The question considered is which strain along [0001] under uniaxial stress brings the density of NaScO2 (R-3m) to 3.40 g/cm³, with a tolerance of 0.01 g/cm³. It is answered by PBE calculations in GPAW. Results exist for the settings -2.4, -1.2, 0, +1.2 and +2.4 % only. Intermediate settings were not computed.

The run at 0 %, the first of the series, gives 3.47 g/cm³.

As stretching a crystal usually lowers its density, and the value obtained so far was too high, the search continued with +2.4 %. The result was 3.40 g/cm³.

The search therefore ends, having required two runs in total.